# Pressure of Li2Se (antifluorite) as a function of uniaxial strain along z, and where it meets the target

The question here is at which uniaxial strain along z the pressure of Li2Se (antifluorite) reaches -0.49 GPa, within 0.06 GPa. I answered it with PBE calculations in the unnamed plane-wave code. I should say that runs are possible at -2.5, -2, -1.5, -0.5, +0.5, +1, +1.5, +2, +2.5 and +3 % and at nothing in between.

The first run, at -1.5 %, gave 0.52 GPa.

Up to now the value is too high. It is known that stretching a crystal lowers the pressure in it. Following that, the search moves on to +2 %, where the result is -0.64 GPa.

A straight line through the last two runs reaches the target at about +1.55 %. The nearest setting available is +1.5 %, which gave -0.49 GPa.

This result is close enough to -0.49 GPa, so no further runs are needed. The search took three runs in total.